## Finding the biaxial strain in the (11-20) plane that sets the mean nearest-neighbour distance of CoNiO2 (R-3m)

The question is at which biaxial strain in the (11-20) plane the mean nearest-neighbour distance of CoNiO2 (R-3m) reaches 2.06 Å, within 0.01 Å. Calculations with rigid-ion Morse in LAMMPS 22 Jul 2025 answer it. Runs are available only at -2.4, -1.2, 0, +1.2 and +2.4 %.

Run one is at 0 % and gives 2.10 Å. The last result was too high. The next setting was chosen on the side indicated by a known effect. That effect is that stretching a crystal usually moves its atoms apart. With -2.4 %, the value is 2.06 Å. The target of 2.06 Å is reached within the tolerance. The search ends here after two runs.